The aim is to find, among 11 crystals that contain zirconium, one with a volume per atom of 22.78 Å³ within 0.50 Å³. Candidates are calculated one at a time with rSCAN in GPAW.

The table below gives the known mean atomic mass of every candidate.

| candidate | structure | mean atomic mass (u) |
|---|---|---|
| ZrNi2 | cubic Laves | 69.54 |
| Ba2ZrHfO6 | P4/mmm | 64.04 |
| ZrO2 | fluorite | 41.07 |
| ZrCu | CsCl type | 77.39 |
| ZrHfSe4 | I-4m2 | 97.60 |
| ZrC | rock salt | 51.62 |
| BaZrAl2O6 | I-42m | 37.85 |
| ZrAl3 | I4/mmm | 43.04 |
| ZrN | NiAs type | 52.62 |
| ZrHf | WC type | 134.86 |
| ZrO2 | P4_2/nmc | 41.07 |

The choice is guided by earlier results for crystals that contain zirconium: in these, a higher mean atomic mass mostly accompanies a larger volume per atom.

Starting with BaZrAl2O6, the result is 10.77 Å³.

This is too low, so a crystal with a higher mean atomic mass is taken next: ZrHf, whose mean atomic mass is 134.86 u. It gives 22.85 Å³.

With the target at 22.78 Å³, this result is close enough, and the search concludes with this crystal.